Which of the crystals of space group P3m1 has the wanted mean nearest-neighbour distance

One of 12 crystals of space group P3m1 is to be found whose mean nearest-neighbour distance is 2.520 Å, to within 0.030 Å. PBEsol calculations in SIESTA treat one candidate at a time.

For all candidates, the mean atomic mass is already available:

```
candidate,mean atomic mass (u)
TiNb2WC4,58.2
InAuPtSn,156.4
CoNiRuSi6,43.0
Zn3Te2Se,88.4
In2SbAs,106.6
ZnCuO2,40.2
TiNb2MoN4,48.2
BaGa4Sn,89.2
SrGeCO,47.1
Mg4TeSeS2,46.0
Ga2InAs2P,72.5
MgSnPbTe3,122.2
```

Earlier results for crystals of space group P3m1 show that those with a higher mean atomic mass mostly have a larger mean nearest-neighbour distance. This guides the choice. First candidate: In2SbAs, with 2.697 Å. The value exceeds the target, so the choice moves to a lower mean atomic mass. Zn3Te2Se (88.4 u) gives 2.525 Å. This matches the target of 2.520 Å, so this crystal is the one sought. The search ends after two runs.